We determine the pressure at which B2O3 (Cmc2_1) attains a minimum direct gap of 8.94 eV to within 0.02 eV, using PBEsol in the unnamed code. No setting other than -2, -1, 0, 0.3, 0.7, 1.5, 3, 5, 7.5 and 10 GPa can be sampled.

Starting from 0 GPa, the calculation gives 8.72 eV. The value is too low. To learn which way to move, a second run at -2 GPa is made, giving 8.57 eV. Linear estimation from the two latest runs gives about 2.93 GPa. The nearest available setting is 3 GPa, which returns 8.88 eV. The result moved toward the target without reaching it. A run further on, at 7.5 GPa, returns 9.01 eV. Drawing a straight line through the last two results points to about 5.08 GPa. The run at 5 GPa, closest to this, gives 8.94 eV. The search is complete after five runs, since this value matches the target within the tolerance.